We have 9 crystals of space group R3m that contain selenium and want one with a Young's modulus of 37.40 GPa, give or take 1.00 GPa. The Young's modulus is obtained from PBE+D3(BJ) calculations in CP2K 2026.2, for one candidate after another. For reference, the table below lists the volume per atom of every candidate, taken from earlier calculations.

| candidate | volume per atom (Å³) |
|---|---|
| Al2SeS | 22.8 |
| In2SeS | 27.8 |
| Cd2SeS | 27.1 |
| BiSbSe3 | 27.4 |
| LiAlSe2 | 22.4 |
| GaInSe2 | 27.1 |
| Zn2SeS | 21.2 |
| Mg2SeS | 24.6 |
| Cd2TeSe | 32.0 |

The choice is guided by what earlier results show for crystals of space group R3m that contain selenium, namely that a larger volume per atom mostly comes with a lower Young's modulus.

Our first choice is Zn2SeS. Its Young's modulus is 78.19 GPa. To bring the value down, we pick Cd2TeSe, whose volume per atom of 32.0 Å³ is larger. This yields 36.84 GPa. The search is therefore over: this crystal meets the requirement.